## Searching crystals that contain potassium for a crystal of given electronic permittivity

Goal: find, among 8 crystals that contain potassium, one with an electronic permittivity of 2.0 (±0.1). Each candidate is calculated in turn with PBE in VASP 6.6.1.

Here are the candidates with their band gap, taken from earlier calculations:

<table>
<tr><th>candidate</th><th>band gap (eV)</th></tr>
<tr><td>K2Ca2AsP (P4mm)</td><td>1.5</td></tr>
<tr><td>KAgSnF6 (F-43m)</td><td>1.7</td></tr>
<tr><td>KAgSiF6 (F-43m)</td><td>3.3</td></tr>
<tr><td>K3BrCl2 (Immm)</td><td>4.6</td></tr>
<tr><td>KTlCl2 (P4/mmm)</td><td>2.9</td></tr>
<tr><td>KAgGeF6 (F-43m)</td><td>2.2</td></tr>
<tr><td>K3NaSe2 (P-4m2)</td><td>2.0</td></tr>
<tr><td>KClO4 (F-43m)</td><td>5.1</td></tr>
</table>

Earlier results for crystals that contain potassium show that a larger band gap mostly goes with a lower electronic permittivity, which guides the choice here.

I started with KAgGeF6. Its electronic permittivity comes out as 2.2. Above the target. A larger band gap is tried with KAgSiF6 (3.3 eV), which gives 2.0. This crystal fits, so the search stops.